**The minimum direct gap of Sc2AlN3 (I4/mmm) as a function of thickness of a film with (110) faces**

We search for the thickness of a film with (110) faces that brings the minimum direct gap of Sc2AlN3 (I4/mmm) to 1.1 eV within 0.1 eV, using PBE in FLEUR. Runs are available at 4.4, 6.6, 8.8 and 11 Å and at no other setting.

The first run, at 8.8 Å, gives 0.8 eV. Too low so far. Lacking a direction from a single run, we calculate at 11 Å and obtain 0.7 eV. The value moves away from the target, so the next run lies on the other side, at 6.6 Å, and yields 0.9 eV. The change points the right way but falls short. We go on to 4.4 Å and obtain 1.1 eV. This falls inside the tolerance, and no further run is needed.